The task is to find, among 10 crystals that contain zinc, a crystal whose maximum zone-centre phonon frequency without LO shift is 726.5 cm⁻¹ within 50.0 cm⁻¹. We use r2SCAN+D3(BJ)-ATM in the unnamed plane-wave code and calculate one candidate after the other.

Earlier calculations give the mean nearest-neighbour distance of each candidate, listed in the table below.

| candidate | mean nearest-neighbour distance (Å) |
|---|---|
| ZnS (wurtzite) | 2.325 |
| ZnTe (zinc blende) | 2.635 |
| ZnCO3 (R-3c) | 1.448 |
| ZnCdC2O6 (R-3) | 1.468 |
| Zn2CdTe3 (I-4m2) | 2.674 |
| ZnGa2O4 (spinel) | 1.972 |
| ZnAlNO (Pmc2_1) | 1.860 |
| ZnCl2 (R-3m) | 2.456 |
| ZnSnO3 (R3c) | 2.000 |
| CaZnC2O6 (R-3) | 1.473 |

For crystals that contain zinc, a larger mean nearest-neighbour distance mostly goes with a lower maximum zone-centre phonon frequency without LO shift, according to earlier results. This helps us decide which candidate to try.

We start with Zn2CdTe3. Its maximum zone-centre phonon frequency without LO shift is 186.7 cm⁻¹.

Too low. Next is ZnS, whose mean nearest-neighbour distance is smaller, at 2.325 Å. Its result is 345.0 cm⁻¹.

Fitting a straight line through the last two results, the target lies near a mean nearest-neighbour distance of 1.484 Å. So we try CaZnC2O6, with a mean nearest-neighbour distance of 1.473 Å, and obtain 1429.5 cm⁻¹.

From a linear estimate based on the last two runs, the target should lie at a mean nearest-neighbour distance near 2.025 Å. The closest candidate left is ZnSnO3, with 2.000 Å. Its result is 706.3 cm⁻¹.

We are within the tolerance now, so the search stops here with this crystal after four runs.